Out of 16 crystals of space group P-3m1 we seek one whose Debye temperature is 268.6 K to within 20.0 K, computing the Debye temperature for one candidate at a time with PBEsol in VASP.

The mean atomic mass of each candidate is already known and is listed below.

| candidate | mean atomic mass (u) |
|---|---|
| BaCaLi2As2 | 56.86 |
| HfNbC2 | 73.85 |
| BaSr2Hg3 | 152.39 |
| WMoN2 | 76.95 |
| Al3NiCu | 40.64 |
| CsMo2BiO8 | 55.15 |
| AgPt | 151.48 |
| HfMoN2 | 75.61 |
| SrZn2N2 | 49.28 |
| ScAl2GaO6 | 26.46 |
| TiAl | 37.42 |
| In3Te2S | 105.29 |
| CuPdSn2 | 101.85 |
| Sc3Au2Pt | 120.65 |
| TaVC2 | 63.98 |
| Sr2MgS3 | 49.29 |

The choice of candidates is guided by a trend seen in earlier results for crystals of space group P-3m1: where the mean atomic mass is higher, the Debye temperature is mostly lower.

Candidate 1 is HfMoN2, giving 627.3 K. The value is too high, so the search turns to a higher mean atomic mass: AgPt, at 151.48 u, gives 263.3 K. With this the search is complete. This crystal meets the target of 268.6 K within the tolerance.